# Target elastic constant C44 among crystals of two elements

Which of 12 crystals of two elements has an elastic constant C44 of 21 GPa, within 2 GPa? I calculate the elastic constant C44 with SevenNet-0+D3(BJ) in SevenNet 0.13.0, one candidate at a time.

For each candidate, the mean nearest-neighbour distance is available from earlier calculations:

| candidate | mean nearest-neighbour distance (Å) |
|---|---|
| InSe (R3m) | 2.663 |
| ZnSe (P6_3mc) | 2.453 |
| Sn3N4 (P6_3/m) | 2.045 |
| ZnCl2 (P4_2/nmc) | 2.292 |
| HgTe (zinc blende) | 2.840 |
| MgO (zinc blende) | 1.983 |
| CdTe (wurtzite) | 2.826 |
| Sn3N4 (I-43d) | 2.067 |
| ZnO (wurtzite) | 1.989 |
| KCl (rock salt) | 3.134 |
| CdBr2 (R-3m) | 2.803 |
| Sb2Te3 (R-3m) | 3.033 |

Earlier results for crystals of two elements show that those with a larger mean nearest-neighbour distance mostly have a lower elastic constant C44. I used this to choose among the candidates. Starting with Sb2Te3, I obtain an elastic constant C44 of 14 GPa. Since the value is below the target, I choose HgTe, whose mean nearest-neighbour distance is smaller at 2.840 Å. Its result is 10 GPa. The result for HgTe moved away from the target, against the rule of thumb, so the mean nearest-neighbour distance is not all that counts. I continue the search. To bring the value up, I pick InSe, with a smaller mean nearest-neighbour distance (2.663 Å), and get 3 GPa. Contrary to the rule of thumb, InSe took the value further from the target. The mean nearest-neighbour distance clearly does not decide everything, and I go on. Since the value is below the target, I choose ZnSe, whose mean nearest-neighbour distance is smaller at 2.453 Å. Its result is 19 GPa. This crystal meets the target of 21 GPa, which ends the search.